Search over biaxial strain in the (0001) plane for a chosen mean nearest-neighbour distance of InNi2SbO6 (R3)

The target is a mean nearest-neighbour distance of 2.027 Å for InNi2SbO6 (R3), with a tolerance of 0.002 Å. The setting varied is the biaxial strain in the (0001) plane. Each run uses PBEsol in the unnamed plane-wave code. Calculations are available only at -2, -1, 0, +1 and +2 %.

At 0 %, the first run gives 2.017 Å. A result that is too low calls for a change of setting. The change is chosen because stretching a crystal usually moves its atoms apart. +1 % is taken next. It yields 2.027 Å. The tolerance is met. The search took two runs in total.